This entry documents a search among 10 crystals that contain molybdenum for a formation energy of -0.238 eV/atom (tolerance 0.050 eV/atom), evaluating candidates individually with PBE in VASP 6.6.1.

For reference, the mean nearest-neighbour distances of the candidates, taken from earlier calculations, are as follows.

<table>
<tr><th>candidate</th><th>mean nearest-neighbour distance (Å)</th></tr>
<tr><td>Pd2RuMo3Si3 (P3m1)</td><td>2.5104</td></tr>
<tr><td>HfTiMoN3 (P3m1)</td><td>2.1725</td></tr>
<tr><td>Nb3Mo5N8 (Cm)</td><td>2.1848</td></tr>
<tr><td>NaMo3O9 (P6/mmm)</td><td>1.9793</td></tr>
<tr><td>HfMoP2 (Imm2)</td><td>2.5072</td></tr>
<tr><td>GaFe3Mo3Ge (Pm)</td><td>2.5936</td></tr>
<tr><td>V3Co4MoSi4 (P-43m)</td><td>2.3555</td></tr>
<tr><td>Nb3MoN4 (Pm-3m)</td><td>2.1993</td></tr>
<tr><td>Mo2SiGe3 (Amm2)</td><td>2.6621</td></tr>
<tr><td>AlFe2Mo (I4/mmm)</td><td>2.5428</td></tr>
</table>

Earlier results for crystals that contain molybdenum show that those with a larger mean nearest-neighbour distance mostly have a higher formation energy. This guides the choice of the next candidate. The first calculation, for GaFe3Mo3Ge, yields 0.018 eV/atom. To bring the result down, a crystal with a smaller mean nearest-neighbour distance is chosen, namely HfMoP2 at 2.5072 Å, and it yields -0.937 eV/atom. On a straight line through the last two points, the target corresponds to a mean nearest-neighbour distance of approximately 2.5704 Å. The nearest remaining crystal, AlFe2Mo (2.5428 Å), gives -0.215 eV/atom. As the result falls within the tolerance, this crystal is the one the search was for.